## Films that contain chlorine: picking a crystal by its electron affinity

The task is to find, among 9 films that contain chlorine, one with an electron affinity of 0.853 eV, to within 0.100 eV. Each candidate needs its own HSE06@PBE calculation in GPAW. You start from structures that were already relaxed with PBE. We start from known values. The next table gives the band gap of each candidate from earlier work.

```
candidate,crystal structure,film,band gap (eV)
Li2BrCl(110),P4/mmm,5.3 Å,6.46
Na5I2Cl3(100),C2/m,12.3 Å,4.61
CsKSnCl6(110),F-43m,7.4 Å,4.07
Mg2PCl(11-20),P3m1,11.9 Å,2.32
BaPbCl4(110),–,"10 Å, Pb at the surface",4.81
RbClO3(11-20),R3m,6.1 Å,6.72
K2PdCl6(111),Fm-3m,5.7 Å,2.71
Li4BrCl3(10-10),–,"14 Å, Br at the surface",5.91
Cs2PbCl6(110),Fm-3m,7.7 Å,2.74
```

Among films that contain chlorine, those with a larger band gap mostly have a smaller electron affinity in earlier results, and this guides our choice. The search begins with Na5I2Cl3(100). The calculation yields an electron affinity of 2.713 eV. The result lies above the target. You move to a larger band gap and pick Li2BrCl(110) (6.46 eV), which yields 1.426 eV. The value is too high. Next is RbClO3(11-20), whose band gap of 6.72 eV is larger, and the result is 0.897 eV. The value is close enough to 0.853 eV, so this crystal is the answer.